Locating a prescribed mean nearest-neighbour distance within crystals of space group I-4m2

Among 8 crystals of space group I-4m2, the search looks for a mean nearest-neighbour distance of 2.6756 Å, allowing 0.0300 Å. Each candidate is calculated separately with PET-OMAD-S in UPET.

The candidates and their known mean atomic masses:

| candidate | mean atomic mass (u) |
|---|---|
| La3Mo2N3O4 | 59.55 |
| HfTaNb2C4 | 74.16 |
| SnPb4Se5 | 134.24 |
| Al2InP2N | 40.79 |
| B3AsN2 | 22.56 |
| VInO4 | 38.29 |
| Zn4BeS5 | 43.08 |
| La3Ta2N3O4 | 73.72 |

Previous results on crystals of space group I-4m2 indicate that the mean nearest-neighbour distance is mostly larger when the mean atomic mass is higher. This trend directs the search.

Run 1: B3AsN2, with a mean nearest-neighbour distance of 1.6895 Å.

The value is too low. The candidate SnPb4Se5 has a higher mean atomic mass, 134.24 u, and its result is 2.8909 Å.

The result exceeds the target. Next comes HfTaNb2C4, whose mean atomic mass is lower at 74.16 u. Result: 2.2296 Å.

Outcome: no crystal found. Taken together, the results and the search rule put the expected mean atomic mass between 74.16 u and 134.24 u. None of the candidates not yet computed falls in this interval. Closest value obtained: 2.8909 Å, for SnPb4Se5.